### Fe3Ni2 (C2/m): choice of strain along [001] under uniaxial stress for a target density

The target is a density of 8.48 g/cm³ for Fe3Ni2 (C2/m), with a tolerance of 0.01 g/cm³. The setting varied is strain along [001] under uniaxial stress. Each run is a SevenNet-0 calculation in SevenNet 0.13.0. Calculations can be run at -2.25, -1.5, -0.75 and 0 % and at no other settings.

Starting at -0.75 % gives a value of 8.38 g/cm³. The last result was too low. The choice of the next setting follows from the fact that stretching a crystal usually lowers its density. That setting is -1.5 %. It yields 8.43 g/cm³. The next setting comes from a straight line through the last two runs, which gives about -2.25 %. The nearest available choice is -2.25 %. The run there gives 8.48 g/cm³. This lies close enough to the target of 8.48 g/cm³. The search stops after three runs.